## Finding a crystal with a set volume per atom among crystals of the CsCl type

This search covers 14 crystals of the CsCl type and looks for a volume per atom of 30.1 Å³ within 0.7 Å³, using PBEsol+D3(BJ)+ATM as implemented in GPAW 26.7.0 for one candidate after another. The table below lists the mean atomic mass of each candidate, which is already known.

```
candidate  mean atomic mass (u)
AlRh                         65
InPd                        111
TiCo                         53
NbRu                         97
RbAu                        141
AlAu                        112
AlNi                         43
TlI                         166
AlRu                         64
TiAl                         37
RuSi                         65
TaRu                        141
AlCu                         45
AlPt                        111
```

Among crystals of the CsCl type, a higher mean atomic mass mostly goes with a larger volume per atom, according to earlier results. This tells us where to look first.

First up is TiCo, with a result of 12.3 Å³. That is too low, so next we take a crystal with a higher mean atomic mass: TlI, whose mean atomic mass is 166 u. It gives 33.3 Å³. To bring the value down we choose a lower mean atomic mass: RbAu has 141 u and gives 29.9 Å³. That is close enough to 30.1 Å³, and this crystal is the one we were after.